**Finding the biaxial strain in the (0001) plane at which GaIn3Se2S2 (P3m1) reaches a target density**

The density of GaIn3Se2S2 (P3m1) depends on the biaxial strain in the (0001) plane. Using PET-OMat-S+D3(BJ) in UPET, we search for the setting that brings it to 5.02 g/cm³, within 0.01 g/cm³. Calculations can be carried out only at the following settings: -3, -2, -1 and 0 %.

The run at 0 % serves as a starting point and gives 4.95 g/cm³. It is known that stretching a crystal usually lowers its density. With the present value too low, the search therefore continues with -1 %, and the result is 5.02 g/cm³. With this value the target of 5.02 g/cm³ is met within the tolerance, and the search is finished.